Which of the 9 crystals of space group P3m1 has a basal-plane lattice thermal conductivity at 300 K within 1 W/(m K) of 11 W/(m K)? I calculated the candidates in turn with PBEsol, using VASP. For each candidate, the transverse speed of sound from earlier calculations is as follows.

\begin{tabular}{lr}
\hline
candidate & transverse speed of sound (km/s) \\
\hline
Zn2Cd2TeS3 & 2.0 \\
AlGaBP3 & 4.3 \\
Zn3TeS2 & 2.5 \\
GaInBP3 & 3.3 \\
ScAlGaN3 & 5.2 \\
MgCdHgSe3 & 1.6 \\
Al3Ga3Sb5As & 2.5 \\
Zn2BeS3 & 3.3 \\
Cd2SeS & 1.7 \\
\hline
\end{tabular}

Earlier results for crystals of space group P3m1 show that those with a higher transverse speed of sound mostly also have a higher basal-plane lattice thermal conductivity at 300 K, and this is used to guide the choice of candidates.

The first candidate is Zn2BeS3, with a calculated basal-plane lattice thermal conductivity at 300 K of 24 W/(m K). That is too high, so the next candidate should have a lower transverse speed of sound: Cd2SeS, at 1.7 km/s. It gave 8 W/(m K). Draw a straight line through the last two points. It reaches the target at a transverse speed of sound of roughly 2.0 km/s. Zn2Cd2TeS3, at 2.0 km/s, is the closest match left. It gives 2 W/(m K). This result for Zn2Cd2TeS3 runs against the expected trend, so the transverse speed of sound cannot be relied on entirely. Since the result is below the target, I chose a crystal with a higher transverse speed of sound, namely Zn3TeS2 (2.5 km/s), which gave 11 W/(m K). This is the crystal in question, and the search ends after four runs.